Our question is simple to state: what pressure brings the change in volume per atom of NiRuSi4 (R-3m) to -0.86 %, to within 0.10 %? Calculations with PBEsol in VASP will tell us. Runs are available at 1.5, 3, 4.5 and 6 GPa and at no other settings.

Starting at 3 GPa, the calculation returns -1.74 %. This falls short of the target. To find out which way to move, we make a second run at 4.5 GPa, which gives -2.55 %. A linear estimate from the last two runs points to about 1.4 GPa. The nearest setting available is 1.5 GPa, and there the result is -0.90 %. We are now close enough to the target of -0.86 %, and the search is complete after three runs.